Here I looked for the biaxial strain in the (001) plane that gives InP (zinc blende) a volume per atom of 25.08 Å³, allowing a deviation of 0.07 Å³. All runs used PBEsol in VASP. One thing to be aware of is that the setting cannot be varied freely. Runs are possible at -3, -1.5, 0, +1.5 and +3 % and at no other values.

I started at 0 %, which gives 25.40 Å³. The current result is too high, and stretching a crystal usually gives it more volume. Putting those two together, the next setting to try was -3 %. It gave 24.68 Å³. A straight line through the last two runs reaches the target at about -1.3 %. The nearest setting available is -1.5 %, which gives 25.05 Å³. That is close enough to 25.08 Å³, so no further runs were needed.